Sifting through crystals of space group P3m1 that contain nitrogen for a given formation energy

Among 12 crystals of space group P3m1 that contain nitrogen, the aim is one with a formation energy of −0.2162 eV/atom, give or take 0.0500 eV/atom. The formation energy is calculated with PBEsol in the unnamed code for one candidate after another.

As a starting point, here is the volume per atom of each candidate from earlier calculations.

```
candidate    volume per atom (Å³)
HfTaNb2N4                   10.65
TaInN2                      17.81
In6AsPN4                    18.70
NbMoN                       12.75
Zr4TaV3C4N4                 10.88
HfCuN2                      11.50
ZrCr3CN3                     9.00
Ga2InAsN2                   16.21
TiNb2MoN4                   10.16
Ga3AlN4                     11.15
ZrHfNb2N4                   10.99
TiMo3C2N2                    9.99
```

Among crystals of space group P3m1 that contain nitrogen, a larger volume per atom has mostly gone together with a higher formation energy in earlier results, and that pattern guides the search.

1. The search starts with HfTaNb2N4, which gives −1.4245 eV/atom.
2. Below the target, then. Next in line is In6AsPN4, chosen for its larger volume per atom of 18.70 Å³, and it gives 0.0899 eV/atom.
3. Going by a straight line through the last two results, the target should sit at a volume per atom of about 17.07 Å³. Next comes TaInN2 (17.81 Å³), giving −0.3930 eV/atom.

In the end, no crystal turned up. Between 17.81 Å³ and 18.70 Å³ is where the volume per atom of the sought crystal ought to fall, according to both the rule behind the search and the values obtained so far, but every candidate not yet tried lies outside that band. The best near miss was TaInN2, at −0.3930 eV/atom.